For Al3Ga4InSb8 (R3m), the pressure is sought at which the mean nearest-neighbour distance equals 2.66 Å to within 0.01 Å. The runs were made in the chgnet package with CHGNet 0.3.0. The choice of setting is confined to 0, 1, 2 and 4 GPa, as runs cannot be performed anywhere else.

A first run was made at 0 GPa, giving 2.70 Å.

The value obtained so far is too high. Since pressure usually brings the atoms closer together, the next run is made with 2 GPa, which gives 2.66 Å.

The value is accepted, since it falls within the tolerance of the target. The search ends after two runs.